### Finding the pressure that gives Al3Ga3WO12 (R3) a chosen mean nearest-neighbour distance

The pressure is varied until the mean nearest-neighbour distance of Al3Ga3WO12 (R3), calculated with PET-OMat-S+D3(BJ) in UPET 0.3.1, lies within 0.001 Å of 1.897 Å. Calculations are available only at 0, 3, 6 and 9 GPa.

Starting at 0 GPa, the value is 1.905 Å. So far the result is too high, and pressure usually brings the atoms closer together. The search therefore continues with 6 GPa, giving 1.891 Å. The last two runs, joined by a straight line, point to about 3.4 GPa. At 3 GPa, the nearest available setting, the value is 1.897 Å. The result is within the tolerance, and no further run is needed.